## Which of the crystals of space group P4/mmm has the wanted minimum direct gap

A minimum direct gap of 3.490 eV, within 0.100 eV, is wanted from one of 11 crystals of space group P4/mmm. Calculations with AM05 in VASP test the candidates one after another. The structures were relaxed beforehand with PBE.

As a guide, here is the known mean atomic mass of every candidate.

```
candidate   mean atomic mass (u)
Ba3Ti2SnO9                 51.36
Cs2SnPbBr6                107.12
HfTi2Pb3O9                 69.32
Ti2SnPb3O9                 65.34
Ba2HfPbO6                  75.63
ZrTi2Pb3O9                 63.50
Ba2ZrPbO6                  66.91
LuYSc2O6                   44.98
Ba2ZrTiO6                  50.97
LuYAl2O6                   41.38
CaCdF4                     38.08
```

Among crystals of space group P4/mmm, those with a higher mean atomic mass mostly have a smaller minimum direct gap, according to earlier results. The search follows this.

First comes HfTi2Pb3O9, with a result of 1.611 eV. The result falls short of the target, so a lower mean atomic mass is needed. CaCdF4 has 38.08 u and gives 4.211 eV. Assuming a straight line through the last two results, the target lies at a mean atomic mass of about 46.74 u. We pick LuYSc2O6, whose mean atomic mass of 44.98 u is closest, and get 2.453 eV. A linear estimate from the last two points gives a mean atomic mass of about 40.91 u. Of those left, LuYAl2O6 comes nearest, with 41.38 u. It gives 3.535 eV. This crystal fits. No further candidate is needed.